The question addressed is which pressure brings the lattice parameter a of Ga2Ge2O5 (P-3m1) to 3.093 Å, within 0.001 Å. Answers are obtained from rev-vdW-DF2 calculations carried out in VASP. Calculations are available only at the following settings: 0, 0.5, 1 and 1.5 GPa.

The initial setting is 0.5 GPa. This gives 3.100 Å. So far the value is too high. It is known that pressure usually shortens the lattice parameters. The search therefore moves to 1 GPa, and the result is 3.097 Å. A linear estimate from the last two runs places the target near 1.67 GPa. The closest setting available is 1.5 GPa, which yields 3.093 Å. With this result inside the tolerance, the search is complete after three runs.

The runs described above are listed below in the order in which they were carried out.

```
pressure (GPa)  a (Å)
0.5             3.100
1               3.097
1.5             3.093
```